# Matching a set minimum direct gap within a group of crystals that contain germanium

The search looks among 13 crystals that contain germanium for one with a minimum direct gap of 2.9 eV, within 0.1 eV. Each candidate is calculated in turn with LAK in VASP.

The mean atomic mass of each candidate is already known. It is listed below.

<table>
<tr><th>candidate</th><th>structure</th><th>mean atomic mass (u)</th></tr>
<tr><td>SiGe5</td><td>P3m1</td><td>65</td></tr>
<tr><td>K2GeSnO4</td><td>C2</td><td>42</td></tr>
<tr><td>Cs4GePb3Br12</td><td>Im-3m</td><td>109</td></tr>
<tr><td>SiGe2Sn</td><td>P-4m2</td><td>73</td></tr>
<tr><td>HfSi2GeO8</td><td>Immm</td><td>36</td></tr>
<tr><td>Cs3AuGe4</td><td>Pmmn</td><td>111</td></tr>
<tr><td>CsGeBr3</td><td>cubic perovskite</td><td>89</td></tr>
<tr><td>GeSnO4</td><td>P-42_1m</td><td>43</td></tr>
<tr><td>Hf2SiGeO8</td><td>Imm2</td><td>49</td></tr>
<tr><td>Si2GeN4</td><td>P2_1/m</td><td>26</td></tr>
<tr><td>Si3Ge5</td><td>Cm</td><td>56</td></tr>
<tr><td>GeO2</td><td>Pa-3</td><td>35</td></tr>
<tr><td>Ti3GeO8</td><td>P2</td><td>29</td></tr>
</table>

The search was guided by earlier results for crystals that contain germanium. In these, the minimum direct gap is mostly smaller where the mean atomic mass is higher.

1. The first calculation, for GeO2, gives 2.0 eV.
2. This falls short of the target. Si2GeN4 is chosen next, since its mean atomic mass of 26 u is lower. The result is 4.6 eV.
3. From the last two results, a linear estimate gives a mean atomic mass of about 32 u. The next candidate is Ti3GeO8, with 29 u. It gives 2.9 eV.

This is the crystal that was looked for. No further crystals were checked.